### Finding a crystal with a chosen formation energy among crystals of four elements

Here we search 10 crystals of four elements for a formation energy of -2.98 eV/atom within 0.10 eV/atom. We run r2SCAN+rVV10 calculations in the unnamed code, one candidate after the other. The following table gives the volume per atom for each candidate, as obtained in earlier calculations.

| candidate | volume per atom (Å³) |
|---|---|
| Ba2TaInO6 (P4/mmm) | 14.28 |
| HfGeSn2O8 (Pmm2) | 10.89 |
| HfTi2GeO8 (Pmm2) | 10.86 |
| CdGeCO (P3m1) | 15.08 |
| NaCNO (Cm) | 13.39 |
| Zr2TiGeO8 (I-4) | 10.54 |
| SrCaSn2O6 (I-42m) | 12.77 |
| Sr2ZrTiO6 (P4/mmm) | 12.98 |
| Sc5SbTe7Se2 (P3m1) | 29.01 |
| Pb3TeSeS (P3m1) | 29.62 |

Earlier results for crystals of four elements show that those with a larger volume per atom mostly have a higher formation energy. We use this to guide the choice.

For CdGeCO, our first candidate, the calculation gives 0.41 eV/atom.

That is too high, so we turn to a crystal with a smaller volume per atom: Zr2TiGeO8, with 10.54 Å³. It gives -3.24 eV/atom.

The linear estimate gives a volume per atom of about 10.86 Å³. The nearest candidate left is HfTi2GeO8, whose volume per atom is 10.86 Å³, and its result is -2.95 eV/atom.

This crystal is the one we were looking for, since its result lies within the tolerance of the target.